For KNbO3 (cubic perovskite), the band gap depends on the biaxial strain in the (001) plane. Runs with PBEsol in ABINIT are used to find where it equals 1.49 eV, within 0.01 eV. The settings open to calculation are 0, +0.75, +1.5 and +2.25 %.

At 0 %, the calculation yields 1.53 eV.

With the first run at the edge of the range and its value too high, one side of the range is closed. The next run is at +0.75 %. Its value is 1.49 eV.

The tolerance is satisfied. The search therefore ends.